This section follows a search for the thickness of a film with (001) faces that brings the density of states near the Fermi level of TiNiSi (Pnma) to 1.182 states/eV per atom, with a tolerance of 0.020 states/eV per atom, based on PBEsol runs in the unnamed code. Runs are available at 3.5, 7, 10.4 and 13.9 Å and at no other settings, which means the setting in question can only be one of these.

Starting at 10.4 Å, the calculation gives 0.830 states/eV per atom.

Being too low, this value calls for a second run to settle the direction, made at 7 Å and giving 1.034 states/eV per atom.

The result moved toward the target without reaching it, so the search goes on to 3.5 Å, where the value is 1.178 states/eV per atom.

This lies within the tolerance, so the search ends here after three runs.